Screening crystals of four elements for a target elastic constant C13

The target is an elastic constant C13 of 126.40 GPa within 4.00 GPa. Candidates are 10 crystals of four elements, calculated successively with PBEsol in CP2K.

Earlier calculations give the mean nearest-neighbour distance of each candidate:

```
candidate  structure  mean nearest-neighbour distance (Å)
BaTaPO2       P4/mmm                                2.326
ScGaAsP          R3m                                2.447
BaTaAsO2      P4/mmm                                2.357
HfAlTlBi2      P-4m2                                3.013
GaB2PN2        I-4m2                                1.778
KLaTi2O6      P4/mmm                                2.095
GaTlAsP          R3m                                2.454
LuTaPb2O6         R3                                2.095
BaTaNO2       P4/mmm                                2.213
InTlSeS          R3m                                2.821
```

Among crystals of four elements, a larger mean nearest-neighbour distance has mostly gone with a lower elastic constant C13 in earlier results, and this guides the search.

1. The calculation begins with InTlSeS and yields 35.79 GPa.
2. This is too low, so a crystal with a smaller mean nearest-neighbour distance follows: KLaTi2O6 (2.095 Å), giving 124.72 GPa.

This is the crystal sought, found after two runs.